How the share of S replaced by O can bring SnS2 (Fd-3m) to a wanted volume per atom

To find out at which share of S replaced by O the volume per atom of SnS2 (Fd-3m) equals 22.11 Å³ to within 0.40 Å³, a series of HSE06 calculations was run in VASP. Only the settings 0, 12.5, 50, 75 and 100 % were available for the runs.

The search begins at 100 %, where the result is 14.84 Å³. A value below the target was obtained in the first run, which used a setting at one end of the range. The search is therefore continued on the one remaining side, with 50 %. The result is 18.51 Å³. A linear estimate from the last two runs puts the target near 1 %, so I chose the nearest available setting, 0 %, where the result is 23.53 Å³. According to a straight line through the last two points, the target lies at about 14 %. The nearest setting that can be used is 12.5 %, which gives 22.30 Å³. This value is sufficiently close to the target, and so no further runs were needed.